## Which biaxial strain in the (001) plane brings the in-plane stress of MgCu2O3 (Pmmn) to its target value

For MgCu2O3 (Pmmn) we set out to find the biaxial strain in the (001) plane at which its in-plane stress reaches −2.321 GPa, within 0.600 GPa, by calculation with CHGNet 0.3.0 in the chgnet package. The calculations could only be carried out at -3, -1.5, +1.5 and +3 %, so the answer has to be read from these settings.

The first run, at −3 %, gave −5.540 GPa.

The value obtained so far was too low, and since more stretching needs more tensile stress, the search moved to −1.5 %, which gave −2.531 GPa. This lies within the tolerance, so the search ended here after two runs.